Calculations with r2SCAN in the unnamed code determine the thickness of a film with (11-20) faces at which GaAlAs2 (P3m1) has a band gap of 1.48 eV, to within 0.02 eV. The available settings are limited to 4, 8, 12 and 16 Å.

Run 1 at 8 Å yields 1.81 eV. The value is too high, and one run does not show the direction. A second run at 12 Å gives 1.54 eV.

The value moved toward the target without reaching it, so the next run goes further, to 16 Å. It gives 1.48 eV. The target was 1.48 eV. This result is within tolerance, and the search stops here.